# Search for a specified minimum direct gap among crystals of two elements

Calculations with LDA in VASP 6.6.1 are used to search 15 crystals of two elements for a minimum direct gap of 3.1 eV, within 0.2 eV. One candidate is calculated at a time. Values of the mean nearest-neighbour distance from earlier calculations are available for all candidates and are tabulated below.

```
candidate    structure  mean nearest-neighbour distance (Å)
K3Sb          P6_3/mmc                                 3.44
Ga2Te3              Cc                                 2.58
GeC           wurtzite                                 1.97
InSe               R3m                                 2.63
CeO2          fluorite                                 2.32
Ga2O3               Cc                                 1.83
Si3Ge             P3m1                                 2.36
AlAs              Pa-3                                 2.41
BaS        zinc blende                                 2.97
GeSe2           P3_221                                 2.38
SiO2            rutile                                 1.76
SiS2             I-42d                                 2.13
SiGe2            P-3m1                                 2.40
GaP        zinc blende                                 2.34
HfO2            P3_121                                 1.92
```

Among crystals of two elements, a larger mean nearest-neighbour distance has in earlier results mostly gone with a smaller minimum direct gap. The choice of candidates is guided accordingly. A first calculation, for InSe, gives 0.2 eV. Since the result falls short of the target, the next candidate should have a smaller mean nearest-neighbour distance. This is HfO2 (1.92 Å), which gives 4.4 eV. Using a linear estimate from the last two results, the target corresponds to a mean nearest-neighbour distance of about 2.14 Å. SiS2 is closest with 2.13 Å, and its calculation yields 2.7 eV. A linear estimate from the last two results places the target near a mean nearest-neighbour distance of 2.08 Å. The closest remaining candidate is GeC, at 1.97 Å. Its result is 2.9 eV. The search is therefore complete, with this crystal as the result after four runs.